The aim is to find the strain along [001] under uniaxial stress at which the transverse strain of TeO2 (P4_12_12) reaches 0.364 %, within 0.040 %. Calculations with r2SCAN in VASP are used. Calculations are available only at -2, -1, +1 and +2 %.

At +1 %, the first run yields -0.208 %. The result so far is too low. The search continues on the side indicated by the fact that a crystal that is stretched in one direction usually shrinks across it, with -2 % giving 0.388 %. With the target of 0.364 % met within tolerance, no further run is needed. The search took two runs.